The question is which strain along [0001] under uniaxial stress brings the volume per atom of Li3As (P6_3/mmc) to 17.13 Å³, within 0.02 Å³. Calculations with RPBE in SIESTA answer it. The available settings are 0, +1, +2 and +3 %. No others can be run.

Starting at 0 % yields 16.97 Å³.

The value so far is too low. It is known that stretching a crystal usually gives it more volume. This points to +2 %. The run there gave 17.30 Å³.

A straight line through the last two runs reaches the target near +1.0 %. The nearest available setting is +1 %. It gives 17.13 Å³.

This is close enough to 17.13 Å³. The search is complete.